## Biaxial strain in the (0001) plane required for a target in-plane stress in ZrTi3N4 (R-3m)

The question considered is which biaxial strain in the (0001) plane brings the in-plane stress of ZrTi3N4 (R-3m) to 7.242 GPa, with a tolerance of 0.800 GPa. It is answered by PBEsol calculations in VASP. Calculations are available only at the following settings: -1.6, -0.8, +0.8 and +1.6 %.

Starting at −1.6 %, the value obtained is −8.608 GPa.
As more stretching needs more tensile stress, and the value obtained so far was too low, the search continued with −0.8 %. The result was −4.212 GPa.
From the last two points, a linear estimate puts the target at roughly +1.28 %. The nearest setting is +1.6 %, where the result is 7.800 GPa.
As the result falls within the tolerance, the search is complete.